# Tuning the density of SiGe3O8 (P2/m) by strain along [001] under uniaxial stress

The aim is to find the strain along [001] under uniaxial stress at which the density of SiGe3O8 (P2/m) reaches 5.525 g/cm³, within 0.005 g/cm³. Calculations with PET-OMat-S in UPET are used to answer this. Calculations are available only at -1.6, -0.8, 0, +0.8 and +1.6 %, so the question can be answered only for these settings.

A first calculation is made at 0 % and gives 5.554 g/cm³. Given that stretching a crystal usually lowers its density, and that the present value is too high, the setting +1.6 % follows. Its result is 5.511 g/cm³. Drawing a straight line through the two most recent results puts the target near +1.08 %. The closest setting that can be used, +0.8 %, yields 5.534 g/cm³. The target 5.525 g/cm³ falls between the results for +0.8 % and +1.6 %, which are adjacent settings. Both miss the tolerance. Closest: +0.8 %, at 5.534 g/cm³. A straight line between the two results crosses the target near +1.11 %.